Sought: the thickness of a film with (110) faces at which GaP (zinc blende) has an ionisation energy of 5.295 eV, within 0.007 eV. Calculations with PBE in GPAW 26.7.0. The structures used had been relaxed with r2SCAN. The available settings are limited to 5.8, 9.7, 13.6 and 17.5 Å.

First run at 5.8 Å gives 5.399 eV. With the value from the extreme setting too high, the search moves inward to 13.6 Å, which gives 5.273 eV. The target lies between the results at 5.8 Å and 13.6 Å, so next 9.7 Å: 5.298 eV. That matches 5.295 eV within tolerance, and the search stops here, after three runs.